Which biaxial strain in the (001) plane brings the mean nearest-neighbour distance of ZrMo5N6 (C2/m) to 2.1415 Å, within 0.0008 Å? PET-OMAD-S calculations in UPET 0.3.1 give the answer. We can run at -0.8, 0, +0.8 and +1.6 % only.

At +1.6 %, the first run gives 2.1575 Å. The value so far is too high. Since stretching a crystal usually moves its atoms apart, the next run uses 0 %, which gives 2.1471 Å. From the last two runs, a straight line points to about -0.86 %. Running at the nearest setting, -0.8 %, gives 2.1416 Å. That is close enough to the target of 2.1415 Å, and the search stops after three runs.

Below are all runs from this page, in the order they were made.

```
strain (%)  mean nearest-neighbour distance (Å)
1.6                                      2.1575
0                                        2.1471
-0.8                                     2.1416
```